# Selecting among crystals that contain fluorine by band gap

Which of 13 crystals that contain fluorine has a band gap of 2.32 eV, within 0.30 eV? To answer this, the candidates are calculated one at a time with PBEsol in SIESTA 5.4.2.

The table below lists the formation energy of each candidate. These values come from earlier calculations.

```
candidate  structure  formation energy (eV/atom)
Rb2PbClF6      Fm-3m                       -2.02
In2BiF        P4/nmm                       -0.82
MnInF4         P-43m                       -2.07
K2PdF4        P4/mmm                       -2.30
SrF2        fluorite                       -4.11
CaZnF4          Cmmm                       -3.22
CaF2        fluorite                       -4.14
In2AsF        P4/nmm                       -0.85
AgAsF4        Pmn2_1                       -1.61
Cs2GeF6        Fm-3m                       -2.90
Li2MnF6     P4_2/mnm                       -2.80
BaAgTeF       P4/nmm                       -2.07
Ba2Cl3F        Pn-3m                       -3.01
```

Earlier results for crystals that contain fluorine show that those with a higher formation energy mostly have a smaller band gap. This guides the choice. The search starts with Cs2GeF6. It gives 6.14 eV. This lies above the target. A crystal with a higher formation energy is tried next: AgAsF4, at -1.61 eV/atom. The result is 2.09 eV. This crystal fits. Two runs were made in all.